# Which of the crystals that contain potassium has the wanted formation energy

Among 11 crystals that contain potassium, we look for a formation energy of -1.105 eV/atom, within 0.060 eV/atom. Calculations with PBEsol in GPAW test the candidates one after another. The volume per atom of every candidate is known from earlier calculations. Here they are.

| candidate | volume per atom (Å³) |
|---|---|
| K2HfF6 (C2/c) | 14.2 |
| KCaBi (P4/nmm) | 39.7 |
| KLaIrO4 (I4mm) | 13.5 |
| K6SeS2 (I4/mmm) | 33.9 |
| KCu4S3 (P4/mmm) | 16.7 |
| KCrS2 (R-3m) | 19.6 |
| KNb2BiO6 (I-42m) | 12.7 |
| K4ScTaCl12 (R-3m) | 27.6 |
| KNa3Te2O6 (P-3) | 16.1 |
| K2Sn2O3 (R-3m) | 20.9 |
| K2PtCl4 (P4/mmm) | 28.4 |

We can use a trend here. Earlier results for crystals that contain potassium show that the formation energy is mostly higher where the volume per atom is larger. This points to the next candidate.

1. We start with KCaBi. The result is -0.714 eV/atom.
2. That is too high. So a crystal with a smaller volume per atom comes next: K6SeS2, whose volume per atom is 33.9 Å³. It gives -1.086 eV/atom.

The result matches -1.105 eV/atom within the tolerance. The search among the crystals stops here.